The question is which strain along [11-20] under uniaxial stress brings the volume per atom of Pb6Te5Se (P-3m1) to 34.37 Å³, within 0.02 Å³. Calculations with SevenNet-l3i5 in SevenNet answer it. Runs are possible only at -2, -1, 0, +1 and +2 %.

The search starts at −2 %. The result is 34.24 Å³. So far the result is too low. Since stretching a crystal usually gives it more volume, the next setting is −1 %. It gave 34.36 Å³. The result lies within the tolerance. No further runs are needed.